## Effect of biaxial strain in the (010) plane on the density of TiO2 (Pbcn), with a target value in view

At which biaxial strain in the (010) plane does the density of TiO2 (Pbcn) reach 4.343 g/cm³, within 0.010 g/cm³? I answer this with Buckingham calculations in LAMMPS. Available settings: -3, -1.5, 0, +1.5 and +3 %. Calculations at other settings are not possible.

At 0 %, the result is 4.419 g/cm³.

The value so far is too high. Since stretching a crystal usually lowers its density, I moved to +1.5 %, which gives 4.344 g/cm³.

It matches the target of 4.343 g/cm³ within the tolerance. Search complete.